A maximum atomic spin moment of 3.71 μB, within 0.09 μB, is wanted from one of 11 crystals that contain chromium. Calculations with PBEsol in VASP 6.6.1 test the candidates one after another. Earlier calculations give the volume per atom of each candidate:

| candidate | structure | volume per atom (Å³) |
|---|---|---|
| LaCrTeO6 | P312 | 13.25 |
| ZrTiCrC | P-6m2 | 14.14 |
| TaNbCrC3 | Imm2 | 10.32 |
| CrGaCo2 | Heusler | 11.22 |
| Cr2Hg4As3I3 | Pm | 30.09 |
| Cr2GaCuSe6 | R3 | 19.28 |
| Cr2AlCuS6 | R3 | 16.47 |
| ZrHfCr4N6 | P3m1 | 9.54 |
| Cr2SbCl | R-3m | 20.13 |
| CrFe2 | Fmmm | 10.85 |
| CrMo2N3 | R-3 | 9.21 |

Earlier results for crystals that contain chromium link the two properties: a larger volume per atom usually means a larger maximum atomic spin moment. We use this to choose. Cr2GaCuSe6 is tried first. Its maximum atomic spin moment is 2.53 μB. Since the value is too low, the next candidate has a larger volume per atom. That is Cr2Hg4As3I3, with 30.09 Å³. Its result is 3.77 μB. So this crystal is the one. The search took two runs.